For LaLuMgO4 (I4mm), we search for the pressure that brings the lattice parameter c to 11.9371 Å, accepting any result within 0.0060 Å. All runs use PBEsol in VASP. Runs are available at 0, 1.5, 3, 4.5 and 6 GPa and at no other settings.

We begin at 0 GPa and obtain 11.9707 Å. The value obtained so far is too high. Since pressure usually shortens the lattice parameters, the next run uses 3 GPa, which gives 11.9114 Å. Fitting a straight line through the last two runs, we expect the target near 1.7 GPa. The closest setting available is 1.5 GPa, and there the result is 11.9408 Å. The result is close enough to the target of 11.9371 Å, and no further runs are needed.